The task is to find the share of N replaced by C at which the volume per atom of TaNbVN3 (P-6) reaches 10.70 Å³, within 0.02 Å³. This is determined by calculations with PBEsol in VASP 6.6.1. Runs are limited to 0, 33.3, 66.7, 83.3 and 100 %.

The search starts at 0 %, with a result of 10.50 Å³. Run 1 was made at an extreme setting. Its result falls short of the target, which leaves the settings on one side as the only candidates. 66.7 % follows and yields 10.87 Å³.

The linear estimate is 36 %. The next run is therefore at 33.3 %, and it gives 10.70 Å³. This meets the target of 10.70 Å³ within the tolerance, and the search stops here.